**Finding the biaxial strain in the (110) plane that gives Ba2ZrTiO6 (P4/mmm) a prescribed volume per atom**

The question to be answered is at which biaxial strain in the (110) plane the volume per atom of Ba2ZrTiO6 (P4/mmm) reaches 13.40 Å³, within 0.02 Å³. It is answered by calculations with rigid-ion Morse in LAMMPS. The settings at which a calculation may be performed are restricted to -2.4, -1.6, -0.8 and 0 %.

The first run, at 0 %, gives 13.77 Å³.

The next setting is fixed by the observation that stretching a crystal usually gives it more volume. As the present value is too high, the run is made at −0.8 %. It gives 13.64 Å³.

A straight-line estimate from the last two runs gives approximately −2.28 %. The nearest possible setting, −2.4 %, is taken, and a value of 13.40 Å³ results.

The required value, 13.40 Å³, is reproduced within the tolerance, and the search is concluded.

The runs are collected in the following table, in the order in which they were made.

| strain (%) | volume per atom (Å³) |
|---|---|
| 0 | 13.77 |
| −0.8 | 13.64 |
| −2.4 | 13.40 |